At which pressure does the minimum direct gap of Si3Ge3N8 (P-6) come to 3.84 eV, within 0.04 eV? Calculations with PBE, run in SIESTA, are used to answer this. Runs can be performed at the following settings only: 0, 5, 10, 15 and 20 GPa.

The first run is made at 10 GPa. Result: 3.51 eV. This lies below the target. For a second point, the run at 0 GPa gives 3.01 eV. A straight line through the last two runs reaches the target at about 16.6 GPa. The nearest available setting, 15 GPa, gives 3.71 eV. A linear estimate from the last two runs puts the target near 17.8 GPa. The closest setting available is 20 GPa, which gives 3.87 eV. The target is reached within the tolerance, and the search is stopped.

All runs described above are listed below in the order in which they were made.

```
pressure (GPa),minimum direct gap (eV)
10,3.51
0,3.01
15,3.71
20,3.87
```